The question was at which biaxial strain in the (100) plane the Fermi velocity of Hf2CN (P4/mmm) reached 9.41 ×10⁵ m/s, within 0.02 ×10⁵ m/s. I answered it with calculations using r2SCAN in VASP 6.6.1. The geometries came from an earlier relaxation with PBE. Only the settings 0, +1, +2 and +3 % were available for runs, so I could not check anything in between.

At 0 %, the first result was 9.53 ×10⁵ m/s. The result from the first run, made at an end setting, was too high. Because no setting existed past that end, the search could only continue in one direction, and +1 % gave 9.40 ×10⁵ m/s. Since that was close enough to 9.41 ×10⁵ m/s, no further runs were needed.